For AlGa2Sb3 (I-4m2), the biaxial strain in the (001) plane is to be found at which the maximum zone-centre phonon frequency without LO shift comes to 296.65 cm⁻¹, with a tolerance of 0.60 cm⁻¹. The runs are done with MACE-MPA-0 in MACE. The runs are restricted to -3, -2, -1 and 0 %.

The first run is made at 0 %, and 289.07 cm⁻¹ is obtained. Too low a value was returned by the first run, made at an extreme setting. This left settings on a single side, of which -2 % was taken next. It gave 297.02 cm⁻¹. This result is accepted, as it falls within the tolerance of the target. The search required two runs. By interpolation between runs, the exact value of 296.65 cm⁻¹ corresponds to about -1.91 %.